Which of 10 crystals of three elements has a band gap of 2.052 eV, within 0.100 eV? The band gap is calculated for one candidate at a time with PBEsol+D3(BJ) in GPAW 26.7.0. Before these calculations, the structures were relaxed with PBEsol. The following table gives the mean atomic mass, already known, for each candidate.

```
candidate                 mean atomic mass (u)
Ga5Sb3N2 (C2)                               74
AlGa2N3 (Cm)                                35
ZnCdSe2 (P3m1)                              84
Ba4As2O (I4/mmm)                           102
GaInSe2 (P4/mmm)                            86
KCdF3 (cubic perovskite)                    42
Si2GeN4 (Imma)                              26
MgBe2N2 (P-3m1)                             14
In2Ge2O7 (C2/m)                             44
AuBiS2 (P3m1)                              118
```

Earlier calculations on crystals of three elements show mean atomic masses and band gaps mostly moving in opposite directions: a higher mean atomic mass tends to come with a smaller band gap. The search relies on this.

We begin with MgBe2N2. Its band gap comes out as 4.159 eV. To bring the value down, the next choice has a higher mean atomic mass: ZnCdSe2, with 84 u, giving 0.638 eV. By a linear estimate, the target corresponds to a mean atomic mass of about 56 u. The next candidate is In2Ge2O7, nearest at 44 u, which gives 2.004 eV. This is the crystal the search was looking for. It took three runs.